Task: which of 8 crystals that contain iodine has an effective electron mass of 0.44 mₑ, within 0.01 mₑ? We calculate the effective electron mass with LDA in VASP, one candidate at a time. The crystal structures were relaxed beforehand with another method, PBE.

Earlier calculations give the band gap of each candidate. The table lists them.

<table>
<tr><th>candidate</th><th>structure</th><th>band gap (eV)</th></tr>
<tr><td>LiGaAsI</td><td>R3m</td><td>0.56</td></tr>
<tr><td>NaGeI3</td><td>P2_1/m</td><td>2.18</td></tr>
<tr><td>Cs2SnI3BrCl2</td><td>Cm</td><td>0.59</td></tr>
<tr><td>TlGeI3</td><td>P2_1/m</td><td>1.83</td></tr>
<tr><td>Cs2SnI3Br3</td><td>Fmm2</td><td>0.42</td></tr>
<tr><td>TlPbI3</td><td>Cmcm</td><td>1.97</td></tr>
<tr><td>RbGeI3</td><td>P2_1/m</td><td>2.20</td></tr>
<tr><td>Cs2SnI3Cl3</td><td>Fmm2</td><td>0.69</td></tr>
</table>

For crystals that contain iodine, earlier results show that a larger band gap mostly goes with a larger effective electron mass. We use this to pick the next candidate. The first candidate is RbGeI3. The calculation gives 0.56 mₑ. The result is too high. Next comes a crystal with a smaller band gap. We take TlPbI3 (1.97 eV) and get 0.35 mₑ. A straight line through the last two results reaches the target at a band gap of about 2.07 eV. The nearest remaining candidate is NaGeI3, with 2.18 eV. We get 0.43 mₑ. This is the crystal we were looking for.